We had 15 crystals of three elements and wanted one with a volume per atom of 30.66 Å³, give or take 0.80 Å³. Each candidate took its own PBE calculation in the unnamed code, one after the other.

This was the mean atomic mass we already knew for each candidate:

```
candidate  structure  mean atomic mass (u)
BaBe6C3         Cmmm                 22.74
Fe4Ni4H       P4/mmm                 51.02
In4B2As       I4/mmm                 79.40
GeSn2O3       Pmn2_1                 59.67
Mg2Si3N3       P-3m1                 21.86
RbAl4H5       I4/mmm                 19.84
Si2BBr          P4mm                 36.72
Ta2Bi2O        P-3m1                159.17
AlGa2As3       P-6m2                 65.20
Sn2Bi2S       P4/mmm                137.49
ScZr4O         F-43m                 70.98
MgZn2O6        Fm-3m                 27.90
Nb2SnSe        P-4m2                 95.87
BBiTe3        P4/mmm                120.52
Zr2WGe2       P6/mmm                102.31
```

For crystals of three elements, earlier results suggested that when the mean atomic mass was higher, the volume per atom was mostly larger too. That steered the choice.

We picked BaBe6C3 to start with, and it came out at 15.68 Å³.

To bring the value up, the next pick had a higher mean atomic mass. It was Nb2SnSe, whose mean atomic mass was 95.87 u, and the result was 29.04 Å³.

A straight line through the last two results put the target at a mean atomic mass of about 104.74 u. Of the crystals left, Zr2WGe2 came nearest, with 102.31 u, and it gave 23.39 Å³.

Against the rule, Zr2WGe2 ended up further from the target, a reminder that mean atomic mass was not everything. We carried on. Since the result was below the target, we moved to a higher mean atomic mass and took Sn2Bi2S (137.49 u), which gave 49.77 Å³.

Going by a straight line through the two latest results, we wanted a mean atomic mass near 112.01 u. That pointed to BBiTe3, with 120.52 u, which gave 30.34 Å³.

So this was the crystal we had been looking for.